**Screening crystals of space group Pmm2 by density**

Here is the search for a density of 6.561 g/cm³, within 0.200 g/cm³, among 12 crystals of space group Pmm2. Each candidate was calculated in turn with PW91 in SIESTA 5.4.2.

Here are the known values of the mean atomic mass for all the candidates.

```
candidate   mean atomic mass (u)
SiGeSn2                       85
Na2Mg2GeSe                    41
MgCuPCl                       39
SrHfTiSnO6                    53
Si5Ge8Pb3                     84
KScHf2O6                      54
BaSrHfTiO6                    55
Sr2TiSnO6                     44
BaZr2PbO6                     62
CuAg5Sn2                     105
BaZr2SnO6                     53
HfTi2Pb3O9                    69
```

The guide here was a trend from earlier results for crystals of space group Pmm2, in which a higher mean atomic mass mostly comes with a higher density.

The first candidate was BaZr2SnO6, and its density came out as 5.901 g/cm³. With the result too low, BaSrHfTiO6 came next because of its higher mean atomic mass (55 u). It gave 6.631 g/cm³. Since this is within the tolerance, this crystal is the answer, found after two runs.